### Finding the biaxial strain in the (001) plane that gives Hf3Ti2NbC6 (C2/m) a wanted density

The question is which biaxial strain in the (001) plane gives Hf3Ti2NbC6 (C2/m) a density of 9.40 g/cm³, to within 0.01 g/cm³, and it is answered by PBE calculations in VASP 6.6.1. Here the available settings are -0.5, 0, +0.5 and +1 %, and results exist for no others.

At 0 %, the first run gives a value of 9.54 g/cm³. The result up to now is too high. It is known that stretching a crystal usually lowers its density, so the setting should be changed in that sense, and we therefore try +1 %, obtaining 9.40 g/cm³. This meets the target of 9.40 g/cm³ within the tolerance, which ends the search.